**Finding the thickness of a film with (100) faces that gives GaBP2 (P-4m2) a chosen surface energy**

Which thickness of a film with (100) faces gives GaBP2 (P-4m2) a surface energy of 0.830 J/m², within 0.008 J/m²? To find out, we calculate the surface energy with PBE in VASP 6.6.1 at several settings. Only the settings 5.3, 8.8, 12.3 and 15.8 Å are open to calculation, and no values in between can be tried.

Starting at 15.8 Å, we find 0.806 J/m².

Starting at an end of the range gave a value that was too low. That leaves a single direction to search in, and the next choice is 8.8 Å. It yields 0.883 J/m².

The target lies between the results at 8.8 Å and 15.8 Å, so we try 12.3 Å, which lies between them. It gives 0.825 J/m².

That is close enough to the target of 0.830 J/m², so we stop.